Goal: an in-plane stress of 0.3 GPa for KAgBr2 (P-3m1), within 0.1 GPa, by tuning the biaxial strain in the (0001) plane. Calculations: PBEsol in Quantum ESPRESSO 7.5. Runs are possible at -1.5, -0.75, +0.75 and +1.5 % and at no other setting.

Run 1 at -1.5 %: -0.7 GPa. Result is too low. From physics, more stretching needs more tensile stress. Next I ran -0.75 %, and it gave -0.3 GPa. The last two runs, joined by a straight line, point to about +0.38 %. The closest I can take is +0.75 %, which gives 0.3 GPa. Good enough: the result is within tolerance, and I made three runs in total.